### Search over strain along [0001] under uniaxial stress for a target band gap in AlGaSbAs (R3m)

The task is to find the strain along [0001] under uniaxial stress at which the band gap of AlGaSbAs (R3m) reaches 0.763 eV, within 0.003 eV, using SCAN calculations in GPAW. All calculations start from structures previously relaxed with PBEsol. Runs are possible at -2, -1, 0, +1 and +2 % only, so the answer has to be one of these settings.

With the setting at +1 %, the first result is 0.624 eV. A second run at -1 % is needed, because the value is too low and one point alone does not show the direction. It gives 0.763 eV. This is within the tolerance, and the search ends after two runs.